## Pressure and the lattice parameter c of TiTaGaO6 (P4_2nm)

For TiTaGaO6 (P4_2nm), the pressure is varied until the lattice parameter c lies within 0.003 Å of 9.004 Å. The lattice parameter c at each setting is calculated with MACE-MPA-0 in MACE. Runs are available only at 0, 2.5, 5 and 7.5 GPa.

The search starts at 5 GPa, where the value is 9.023 Å.

The current value is too high, and pressure usually shortens the lattice parameters. This points to 7.5 GPa as the next setting. It gives 9.003 Å. This meets the target of 9.004 Å within the allowed deviation. No further runs are needed.